Using revPBE in SIESTA, we determine the share of Ba replaced by Sr at which Ba2ScNbO6 (P4/mmm) attains a band gap of 0.734 eV, to within 0.010 eV. All crystal structures are relaxed beforehand with PBE. We compute this quantity only at 0, 25, 50, 75 and 100 %.

At 100 %, the calculation yields 0.785 eV.

The search starts at one end of the range, where the value turns out too high. The remaining settings all lie on one side, and the run with 50 % returns 0.686 eV.

From a linear estimate, the target lies at about 74 %. The nearest setting we can use is 75 %, and it yields 0.738 eV.

This result lies within the tolerance, and the search ends.